Calculations with rev-vdW-DF2 in Quantum ESPRESSO were used to establish at which biaxial strain in the (0001) plane the volume per atom of ScGe2SbTe5 (P3m1) comes to 29.63 Å³, with a tolerance of 0.07 Å³. Of all conceivable settings, runs are possible only at -2, -1, 0, +1 and +2 %.

The first setting tested was 0 %, giving 29.15 Å³. It is known that stretching a crystal usually gives it more volume. Because the current value is too low, +1 % was chosen next, and it yielded 29.50 Å³. This moved towards the target without reaching it. Continuing in the same direction, +2 % gave 29.83 Å³. No setting meets the target. The target of 29.63 Å³ lies between the results for the neighbouring settings +1 % and +2 %, but neither is within the tolerance. The closest result, 29.50 Å³, was obtained with +1 %. Linear interpolation between the two results reaches the target at about +1.4 %.